Which of the crystals that contain tellurium has the wanted volume per atom

Which of 10 crystals that contain tellurium has a volume per atom of 31.3 Å³, within 0.3 Å³? The volume per atom is calculated with PET-MAD-S 1.6 in UPET 0.3.1, one candidate at a time.

We already know the mean atomic mass of each candidate. The values are these:

```
candidate           mean atomic mass (u)
CdPbTe2 (R-3m)                     143.7
Mg4TeSeS2 (Pm)                      46.0
Li2Ag2TeSe (P4mm)                   72.7
MgPb3Te2Se2 (R3m)                  132.4
CuBiTe2 (R3m)                      131.9
ScGeBiTe4 (I-4m2)                  119.6
MgZn5Hg2Te8 (P3m1)                 110.8
Ge2Sn2Te3S (Cm)                     99.7
Pb3TeSe2 (C2/m)                    151.2
MgCd2Te3 (Imm2)                    105.3
```

For crystals that contain tellurium, earlier results show that mean atomic mass and volume per atom mostly rise together: a higher mean atomic mass usually means a larger volume per atom. The choice follows from this. Our first choice is Li2Ag2TeSe, and its volume per atom is 20.6 Å³. This is too low, so the next candidate should have a higher mean atomic mass: CdPbTe2, with 143.7 u. It gives 31.5 Å³. Its value matches the target of 31.3 Å³ within the tolerance, and the search stops after two runs.